Strain along [010] under uniaxial stress needed for a chosen volume per atom in Mn5FeSn2 (Amm2)

Goal: find the strain along [010] under uniaxial stress that gives Mn5FeSn2 (Amm2) a volume per atom of 13.21 Å³, to within 0.01 Å³. Each run is a PBEsol calculation in the unnamed plane-wave code. The search is limited to -2, -1, 0, +1 and +2 %. Runs at other settings are not possible.

We start at 0 %. The result is 13.15 Å³.

The value so far is too low. Since stretching a crystal usually gives it more volume, the next setting is +2 %. It gives 13.26 Å³.

A straight line through the last two points gives about +1.1 %. The nearest available setting is +1 %. It yields 13.21 Å³.

That is close enough to 13.21 Å³. The search stops after three runs.